This record addresses the following question: at which biaxial strain in the (001) plane does the maximum atomic spin moment of Ba2Mn2BiSb3 (Immm) reach 3.81 μB, within 0.01 μB? The answer is determined by calculations with PBE in VASP. Calculations are available only at the following settings: -3, -1.5, 0, +1.5 and +3 %.

Starting at 0 %, the value obtained is 3.79 μB.

Being too low, the result calls for a second run. With no direction known from one run, +1.5 % is chosen, giving 3.81 μB. With this result the target of 3.81 μB is met within the tolerance, and the search ends.